**Search among crystals of space group R-3 for a crystal with a given Debye temperature**

Among 11 crystals of space group R-3, a crystal with a Debye temperature of 582.25 K, within 10.00 K, was sought. Candidates were calculated one after another using MACE-MPA-0+D3(BJ) in MACE. Values of mean atomic mass, available in advance for all candidates, are listed here.

| candidate | mean atomic mass (u) |
|---|---|
| La2SnPbO6 | 70 |
| AlInO3 | 38 |
| La2ScAlO6 | 45 |
| AlGaBi2O6 | 61 |
| ScAlO3 | 24 |
| ScInO3 | 42 |
| Li2NbSbO6 | 32 |
| NaNbO3 | 33 |
| Li2NbVO6 | 25 |
| GaInO3 | 47 |
| Sc2GaInO6 | 37 |

Earlier results for crystals of space group R-3 showed that those with a higher mean atomic mass mostly had a lower Debye temperature. This guided the choice of candidates.

The first candidate was NaNbO3, with a Debye temperature of 430.03 K. Since the last result fell short of the target, ScAlO3 was tried next, as its mean atomic mass of 24 u was lower. It gave 771.09 K. The last two results, joined by a straight line, suggested a mean atomic mass of about 29 u. The next run was therefore for Li2NbSbO6, at 32 u, and gave 645.13 K. The search ended without a match. Based on the results so far and the rule that guided the search, the wanted crystal was expected to have a mean atomic mass between 32 u and 33 u, but none of the untried candidates fell in that range. The closest result was that of Li2NbSbO6, at 645.13 K.